The target is a transverse speed of sound of 2.63 km/s, with a tolerance of 0.09 km/s. We compute candidates from 11 crystals of two elements one after the other, using PET-OMAD-S in UPET. Each candidate comes with a known mean atomic mass, as listed here:

```
candidate    structure  mean atomic mass (u)
CdPt2      cubic Laves                   168
Ag5Pt3            R-3m                   141
Al3Ag       Cu3Au type                    47
AlAg          I4_1/amd                    67
TaW3              P2/m                   183
Si7Sn            P-4m2                    39
Si7C3              R3m                    23
V2Pd            P4/nmm                    69
Sr2Ca             C2/c                    72
Pt3Ru       Cu3Au type                   172
ScS          NiAs type                    39
```

Among crystals of two elements, a higher mean atomic mass has mostly gone together with a lower transverse speed of sound in earlier results, and the search makes use of this.

The search opens with Sr2Ca. Its transverse speed of sound is 1.67 km/s. The result lies below the target. We move to a lower mean atomic mass and choose Si7Sn (39 u), which yields 3.62 km/s. Drawing a straight line through the last two results, we expect the target at a mean atomic mass of about 56 u. The nearest candidate left is Al3Ag (47 u), which yields 2.63 km/s. The result lies within the tolerance. We take this crystal as the answer and end the search.